### Finding a crystal with a wanted density among crystals of space group I-4m2

This search goes through 13 crystals of space group I-4m2 looking for a density of 6.64 g/cm³ within 0.10 g/cm³. The density of each candidate comes from a separate LDA calculation in CP2K 2026.2.

For every candidate the mean atomic mass is known in advance, as shown here.

```
candidate  mean atomic mass (u)
Al7SbAs6                     54
LaYV2O8                      38
Ga7SbAs6                     76
GeBiSbSe4                   103
Si3GeC2                      30
In7SbAs6                     98
Y2VPO8                       32
Si9Pb                        46
Bi2TeSe2                    141
ZrGeO4                       38
Cd5Se2S3                     82
Al2InSbP2                    59
Si2PbC3                      50
```

The search draws on a trend seen in earlier results for crystals of space group I-4m2: a higher mean atomic mass mostly comes with a higher density.

1. First up is Ga7SbAs6. The calculation gives a density of 5.47 g/cm³.
2. We need to go up, so we try GeBiSbSe4, whose mean atomic mass of 103 u is higher. The calculation gives 6.65 g/cm³.

That matches 6.64 g/cm³ within the tolerance, so this crystal is the one, found after two runs.